This memo describes a search for the pressure at which NiPd4Pt3Si8 (Pm) has a lattice parameter a of 5.44 Å, within 0.01 Å. Each run is a calculation with LDA in VASP 6.6.1. Only the settings 0, 3, 6, 9 and 12 GPa can be used for the calculations.

The first run, at 0 GPa, gives 5.49 Å. With the result too high, the choice of the next setting follows from the fact that pressure usually shortens the lattice parameters. Running 6 GPa gives 5.44 Å. This is within the tolerance, so the search ends here after two runs.